Let's find which of 16 crystals of three elements reaches an effective electron mass of 0.13 mₑ, within 0.02 mₑ. The effective electron mass of each candidate comes from PBEsol+D3 in SIESTA, one at a time.

The table below lists the minimum direct gap for every candidate, taken from earlier calculations.

```json
[
  {"candidate": "Zn4TeSe3", "structure": "P-43m", "minimum direct gap (eV)": 1.23},
  {"candidate": "Mg5Se2S3", "structure": "R3m", "minimum direct gap (eV)": 2.70},
  {"candidate": "Al2GaAs3", "structure": "I-4m2", "minimum direct gap (eV)": 1.35},
  {"candidate": "MgPb3I8", "structure": "P2/m", "minimum direct gap (eV)": 2.57},
  {"candidate": "SrMgSe2", "structure": "R-3m", "minimum direct gap (eV)": 2.37},
  {"candidate": "BaSrO4", "structure": "Cmmm", "minimum direct gap (eV)": 2.43},
  {"candidate": "NaLiS2", "structure": "P3m1", "minimum direct gap (eV)": 1.09},
  {"candidate": "Ca2AsBr", "structure": "R-3m", "minimum direct gap (eV)": 1.73},
  {"candidate": "GaAgTe2", "structure": "I-42d", "minimum direct gap (eV)": 0.39},
  {"candidate": "MgZn3O4", "structure": "P3m1", "minimum direct gap (eV)": 1.32},
  {"candidate": "Mg2Zn3O5", "structure": "R3m", "minimum direct gap (eV)": 1.47},
  {"candidate": "MgZnBr4", "structure": "P2/m", "minimum direct gap (eV)": 3.56},
  {"candidate": "SnSeS", "structure": "P3m1", "minimum direct gap (eV)": 0.88},
  {"candidate": "Zn3Te2S", "structure": "I-4m2", "minimum direct gap (eV)": 1.32},
  {"candidate": "CaSiO3", "structure": "cubic perovskite", "minimum direct gap (eV)": 4.91},
  {"candidate": "BaIF", "structure": "P4/nmm", "minimum direct gap (eV)": 4.01}
]
```

Among crystals of three elements, a larger minimum direct gap has mostly gone with a larger effective electron mass in earlier results, so we can use the minimum direct gap as a guide.

The first candidate is Zn4TeSe3, which gives 0.10 mₑ. We're under the target, so the next candidate should have a larger minimum direct gap. Mg2Zn3O5 has 1.47 eV, and it comes out at 0.23 mₑ. The value is above the target, so we move to Zn3Te2S, with its smaller minimum direct gap of 1.32 eV. It gives 0.12 mₑ. That meets the target of 0.13 mₑ within the tolerance, so this crystal is the answer. The search took three runs.